At what pressure does GaB3N4 (Imm2) arrive at a minimum direct gap of 2.067 eV, give or take 0.010 eV? The search below answers this with rev-vdW-DF2 calculations in Quantum ESPRESSO 7.5. Because runs can only be performed at 0, 2, 4, 6 and 8 GPa, the question comes down to choosing among these settings.

A first calculation at 4 GPa yields 2.007 eV. The result lies below the target. To find out which way to go, a second run is made at 6 GPa, and it gives 1.960 eV. A linear estimate from the last two runs points to roughly 1.4 GPa, so the next run uses the nearest available setting, 2 GPa, and yields 2.065 eV. This is within the tolerance of the target value, so no further runs are needed.